Finding the biaxial strain in the (001) plane that gives GaIn3SbAs3 (Pm) a chosen density

This search looks for the biaxial strain in the (001) plane at which the density of GaIn3SbAs3 (Pm) equals 5.467 g/cm³, to within 0.008 g/cm³. All runs are done with PBE in VASP. The search is limited to the settings -2.25, -1.5, -0.75 and 0 %, since runs are possible there and nowhere else.

A first run at 0 % gives 5.309 g/cm³. The current result is too low, and stretching a crystal usually lowers its density. The search therefore continues with -0.75 %, which gives 5.362 g/cm³. A linear estimate from the last two runs points to about -2.24 %. The closest setting on offer is -2.25 %. It gives 5.467 g/cm³. This is within the tolerance. The search is complete.